The aim is the biaxial strain in the (10-10) plane at which Cr2AlC (P6_3/mmc) has a mean nearest-neighbour distance of 2.1432 Å, to within 0.0010 Å. Calculations use PET-OMat-S in UPET 0.3.1. Only the settings -2, -1, 0, +1 and +2 % are available for calculation, and no values in between can be run.

Starting at 0 %, the result is 2.1371 Å.

It is known that stretching a crystal usually moves its atoms apart. Because the current value is too low, the next run used +2 % and obtained 2.1427 Å.

Since the result is within the tolerance, the search ends.